Among 10 films with (110) faces, the aim is to find a crystal with a surface energy of 0.4 J/m², within 0.1 J/m². The calculations use PET-MAD-S 1.6+D3(BJ) in UPET 0.3.1 and treat one candidate at a time. For each candidate, the mean nearest-neighbour distance is already known from earlier calculations and is given below.

| candidate | crystal structure | film | mean nearest-neighbour distance (Å) |
|---|---|---|---|
| KCl(110) | rock salt | 6.8 Å | 3.0800 |
| InCuSe2(110) | I-42d | 8.3 Å | 2.4114 |
| NbNO(110) | I4_1md | 7.0 Å | 1.8788 |
| RbK2Cl3(110) | I4/mmm | 9.5 Å | 3.1227 |
| TiPtGe(110) | half-Heusler | 6.3 Å | 2.5090 |
| InP(110) | zinc blende | 12.6 Å | 2.5221 |
| SrCaSbI(110) | P4/mmm | 9.9 Å | 3.1646 |
| SrB6(110) | Pm-3m | 5.9 Å | 1.8410 |
| BaO2(110) | I4/mmm | 8.0 Å | 1.8740 |
| SrO(110) | rock salt | 7.2 Å | 2.3840 |

Since earlier results for films with (110) faces show that those with a larger mean nearest-neighbour distance mostly have a lower surface energy, the mean nearest-neighbour distance of each candidate offered a guide to where its surface energy would lie.

For the first candidate, SrB6(110), the calculated surface energy is 3.5 J/m². This is above the target, and SrCaSbI(110) is chosen next for its larger mean nearest-neighbour distance of 3.1646 Å. It yields 0.4 J/m². The search ends here, as this crystal is the one that was looked for.